To find the shear strain between [001] and [110] that gives Mg3ZnO4 (Pm-3m) a minimum direct gap of 3.00 eV (within 0.01 eV), I ran a series of LDA calculations in FLEUR MaX-R8.1. For the structures themselves, a relaxation with PBE was done first, and these calculations start from it. Of all the settings one might want, only 0, +1.2, +2.4 and +3.6 % can actually be computed.

The first run, at 0 %, gives 3.10 eV. At an end of the range, the first value was too high. There is nothing further out to try, so the search steps inward to +1.2 %, where the value is 3.05 eV. From a straight line through the two most recent results, the target should be at about +2.4 %. The run at +2.4 %, as close as possible to that, gives 3.00 eV. That counts as a match for the target, and the search is finished after three runs.